**Screening crystals of space group P4/mmm for a chosen shear modulus**

The search covers 15 crystals of space group P4/mmm, looking for a shear modulus of 57 GPa within 3 GPa. I calculated the shear modulus for one candidate at a time, with SevenNet-0 in SevenNet 0.13.0.

From earlier calculations, the mean nearest-neighbour distance of each candidate is already known:

\begin{tabular}{lr}
\hline
candidate & mean nearest-neighbour distance (Å) \\
\hline
Nb3Co12Mo & 2.55 \\
SrEuSe2 & 3.12 \\
MnIr & 2.63 \\
CsLaPb2O6 & 2.33 \\
TaNbCo2 & 2.61 \\
Sr2TiNbO6 & 2.17 \\
MgCoNi2C & 2.05 \\
Zr2Hf2C & 2.48 \\
K2TaNbS6 & 2.62 \\
LaYGa2O6 & 2.09 \\
BaCaSn2O6 & 2.22 \\
Mn2ZnNi & 2.55 \\
HfNbRu2Mo4 & 2.75 \\
CeLuSn6 & 3.27 \\
BaNaNb2O6 & 2.21 \\
\hline
\end{tabular}

For crystals of space group P4/mmm, earlier results suggest a trend: the mean nearest-neighbour distance and the shear modulus tend to move in opposite directions, so those with a larger mean nearest-neighbour distance mostly have a lower shear modulus. This guides which one to pick.

The first candidate is SrEuSe2, and its shear modulus comes out at 23 GPa.

The value is too low. Going to a smaller mean nearest-neighbour distance leads to K2TaNbS6 at 2.62 Å, which gives 34 GPa.

Too low, so the next choice is a crystal whose mean nearest-neighbour distance is smaller. That is CsLaPb2O6, at 2.33 Å, and it comes out at 55 GPa.

This is close enough to the target of 57 GPa, so the search ends here, after three runs.